## A crystal with the chosen band gap among crystals of space group Pm that contain nitrogen

Among 10 crystals of space group Pm that contain nitrogen, which one reaches a band gap of 1.36 eV, to within 0.10 eV? Candidates are calculated one by one with rev-vdW-DF2 in CP2K. The crystal structures had been relaxed with PBE before these calculations.

For all candidates the mean atomic mass is known in advance:

```
candidate	mean atomic mass (u)
Ga3In4BN8	49.5
ScAl2BN4	20.7
HfGe2N4	54.3
Al4Ga3BN8	27.5
HfSi5N8	30.8
Si5GeN8	23.2
ZrSi5N8	24.6
ScAl2GaN4	28.1
Ge2SnN4	45.7
Hf2Ti2CN	79.8
```

For crystals of space group Pm that contain nitrogen, those whose mean atomic mass is higher have mostly had a band gap that is smaller, according to earlier results. That guides which candidate comes next.

1. The calculation for Si5GeN8, the first candidate, gives 3.99 eV.
2. Since the value is too high, a higher mean atomic mass is needed. HfGe2N4 has 54.3 u and gives 1.30 eV.

This is the crystal that was looked for, so the search ends here.